### Hunting for a particular mean nearest-neighbour distance among crystals of three elements

Calculations with LDA in SIESTA 5.4.2, made one candidate at a time, are used to find which of 12 crystals of three elements reaches a mean nearest-neighbour distance of 1.9254 Å, within 0.0400 Å. For every candidate, the mean atomic mass is known in advance:

| candidate | structure | mean atomic mass (u) |
|---|---|---|
| ZnNi2O4 | spinel | 35.25 |
| ZnSiSb2 | P3m1 | 84.25 |
| ScBN2 | P-6m2 | 20.95 |
| Rh3Pb2S2 | R-3m | 112.46 |
| Ba3FeN3 | P6_3/m | 72.84 |
| K2Mg5Sn3 | I4/mmm | 55.59 |
| Al4AsN3 | P3m1 | 28.11 |
| Al4CuAg | P4/mmm | 46.56 |
| AlCuTe2 | P3m1 | 86.43 |
| ZrTiN2 | R3m | 41.78 |
| ScB2N3 | Fmm2 | 18.10 |
| InTlS2 | P6_3/mmc | 95.83 |

The choice is guided by what earlier results show for crystals of three elements: those with a higher mean atomic mass mostly also have a larger mean nearest-neighbour distance.

Beginning with Al4CuAg, we obtain a mean nearest-neighbour distance of 2.5046 Å.

That is too high, so the next candidate should have a lower mean atomic mass: ScB2N3, with 18.10 u. It gives 1.5435 Å.

A straight line through the last two points suggests a mean atomic mass near 29.41 u. Of those left, Al4AsN3 (28.11 u) comes closest, and yields 1.9468 Å.

This crystal is the one the search set out to find.